## Target volume per atom for NbH2 (fluorite): search over strain along [001] under uniaxial stress

The strain along [001] under uniaxial stress is sought at which NbH2 (fluorite) has a volume per atom of 7.719 Å³, to within 0.006 Å³. The volume per atom is calculated with PBEsol using the unnamed plane-wave code. Calculations are available only at the following settings: -2.4, -1.2, 0, +1.2 and +2.4 %.

The first run, at 0 %, gives 7.686 Å³.

It is known that stretching a crystal usually gives it more volume. As the value was too low, the search moved to +1.2 %, and the result was 7.716 Å³. This lies within the tolerance of the target value, and the search ends here.